Which of 10 crystals of three elements has a maximum atomic spin moment of 0.66 μB, within 0.08 μB? The maximum atomic spin moment is calculated one candidate at a time with r2SCAN in GPAW.

Earlier calculations give the mean nearest-neighbour distance for each candidate. These values are listed below.

| candidate | mean nearest-neighbour distance (Å) |
|---|---|
| MnFeP (P-62m) | 2.34 |
| MnCu2Sn (Cmcm) | 2.68 |
| Ta2CuO6 (P4_2/mnm) | 1.99 |
| K2MnF4 (I4/mmm) | 2.22 |
| RbNiF3 (cubic perovskite) | 2.20 |
| Fe3Co2Pt (P-3m1) | 2.47 |
| Nb3VO8 (Cmmm) | 2.00 |
| Fe2CoPb (F-43m) | 2.65 |
| CsCrCl3 (C2/m) | 2.64 |
| CrPbO3 (cubic perovskite) | 2.09 |

Among crystals of three elements, earlier results link a larger mean nearest-neighbour distance to a larger maximum atomic spin moment in most cases. We use this to choose. CsCrCl3 is calculated first. The maximum atomic spin moment is 3.49 μB. The result exceeds the target. We move to Ta2CuO6, with a smaller mean nearest-neighbour distance of 1.99 Å, and get 0.71 μB. This crystal matches the target. No further candidates are needed.